I have 12 crystals of space group Imm2 that contain arsenic to choose from and want one with a bulk modulus of 70 GPa, within 1 GPa. The bulk modulus is calculated with PET-MAD-S 1.6+D3(BJ) in UPET 0.3.1, candidate by candidate. For each candidate, the volume per atom is known from earlier calculations and is given here.

```
candidate	volume per atom (Å³)
Al5SbAs3P	23.29
Al4GaAs5	22.56
Al3Sb2As	26.77
AlGa2Sb2As	26.46
Al5As3P2	21.62
Al3SbAs2	24.60
In3AsP2	26.21
Cs3Rb2Ca2As3	37.24
Al2Ga3Sb3As2	26.09
Al3SbAsP	23.77
GaIn4As5	26.83
In5As3P2	26.91
```

Earlier results for crystals of space group Imm2 that contain arsenic show that those with a larger volume per atom mostly have a lower bulk modulus. I use this to guide my choice.

1. I begin the search with Al5SbAs3P and obtain a bulk modulus of 68 GPa.
2. That is too low, so I turn to a crystal with a smaller volume per atom: Al4GaAs5, whose volume per atom is 22.56 Å³. It gives 70 GPa.

This crystal meets the requirement, so no further candidates need to be checked.